This memo reports a search among 15 crystals that contain hafnium for one with a formation energy of −1.16 eV/atom, to within 0.07 eV/atom. Candidates are calculated one after another with r2SCAN using GPAW 26.7.0.

Known values of the mean nearest-neighbour distance, from earlier calculations, are as follows.

| candidate | mean nearest-neighbour distance (Å) |
|---|---|
| ZrHf2C3 (P2_1/m) | 2.329 |
| HfTiSiGe (Pm) | 2.573 |
| HfPd3 (Cu3Au type) | 2.820 |
| Ba2HfTiO6 (Fm-3m) | 2.185 |
| ZrHf2C3 (P-3m1) | 2.331 |
| HfGeSnC (P3m1) | 2.258 |
| HfNbIr6 (Fm-3m) | 2.773 |
| HfW (R-3m) | 2.967 |
| HfAlCN (R3m) | 2.180 |
| HfRhSi (P-62m) | 2.569 |
| HfBe2 (P6/mmm) | 2.358 |
| Hf2Ti4CN (P-3m1) | 2.349 |
| ZrHfCo4 (F-43m) | 2.548 |
| Zr2HfTiSi4 (Pm) | 2.566 |
| Hf4CN2 (Cmme) | 2.243 |

Among crystals that contain hafnium, a larger mean nearest-neighbour distance has mostly gone with a higher formation energy in earlier results, and the search uses this as a guide.

Run 1: Hf4CN2, with −1.40 eV/atom. Next, ZrHf2C3 (P2_1/m), picked for its larger mean nearest-neighbour distance of 2.329 Å because the last value was too low. It returns −1.11 eV/atom. Target of −1.16 eV/atom met. This crystal is the one the search was after.